At which biaxial strain in the (001) plane does the density of CoNi2IrSi4 (Pm) come to 8.02 g/cm³, within 0.02 g/cm³? The question is addressed by calculations with PBE, carried out in CP2K. Runs can be carried out at -2.4, -1.2, 0, +1.2 and +2.4 %, and at no other settings.

For the first run, at 0 %, the value obtained is 7.83 g/cm³.

Given that stretching a crystal usually lowers its density, and that the present value is too low, the setting -1.2 % follows. Its result is 7.93 g/cm³.

A linear estimate based on the last two results gives about -2.3 %. At -2.4 %, the nearest available setting, the value is 8.03 g/cm³.

In total three runs were needed, as this result falls within the tolerance.